We look for a crystal with an ionisation energy of 8.126 eV, give or take 0.060 eV, among 11 sheets that contain chlorine. Each candidate is calculated in turn with rev-vdW-DF2 in Quantum ESPRESSO 7.5. The table below gives the band gap for each candidate, taken from earlier calculations.

```
candidate                           form  band gap (eV)
CoIrCl6                     single layer          1.105
Cd3Br4Cl2                   single layer          3.300
SnPbCl2O2                       2 layers          2.069
GeSnPCl                         2 layers          1.007
CaCl2                           5 layers          5.212
WCl2O2                          2 layers          2.035
ZrNCl                           2 layers          1.821
PbCl2      parallel, Cl over a deeper Cl          2.836
ZnGeCl6                     single layer          2.409
CdCl2            turned 180°, Cl over Cd          3.567
CdSnCl4                     single layer          2.993
```

Among sheets that contain chlorine, a larger band gap mostly goes with a higher ionisation energy, according to earlier results. This guided which candidate to try next. The search begins with ZrNCl. Its ionisation energy is 6.790 eV. Too low, so we move to a larger band gap. The candidate CdCl2 has 3.567 eV and gives 8.111 eV. This crystal therefore meets the requirement, which completes the search after two runs.